**A search among crystals of three elements for a given maximum zone-centre phonon frequency without LO shift**

The following question is considered: which of 12 crystals of three elements has a maximum zone-centre phonon frequency without LO shift of 575.86 cm⁻¹, within 20.00 cm⁻¹? The maximum zone-centre phonon frequency without LO shift is obtained with PET-MAD-S 1.6+D3(BJ) in UPET, one candidate after another. The bulk modulus of each candidate is known from earlier calculations and is listed in the table below.

```
candidate       bulk modulus (GPa)
Ga2InSb3 (Cm)                 47.4
Zr3Si3N8 (P-6)               112.2
YInN2 (R3m)                  121.3
TaBiF8 (Cmmm)                 54.1
WAsBr (P6_3mc)                49.9
MgZn6Se7 (R3m)                60.9
AlIn4As5 (R3m)                60.7
ZnGeBr6 (R3)                  18.9
Al4GaP5 (Imm2)                82.3
YSc4N5 (I4/m)                185.9
Al2AsP (R3m)                  75.5
RbYF4 (R-3m)                  58.4
```

The choice is guided by a trend seen in earlier results for crystals of three elements: among them, a higher bulk modulus mostly goes with a higher maximum zone-centre phonon frequency without LO shift.

The first candidate is Al2AsP, for which a maximum zone-centre phonon frequency without LO shift of 421.11 cm⁻¹ is obtained. The value is too low. The next candidate is therefore YInN2, whose bulk modulus is higher, at 121.3 GPa, and for which 571.48 cm⁻¹ is obtained. Since this value lies within the tolerance, the crystal is identified as the one that was sought, two runs having been made in all.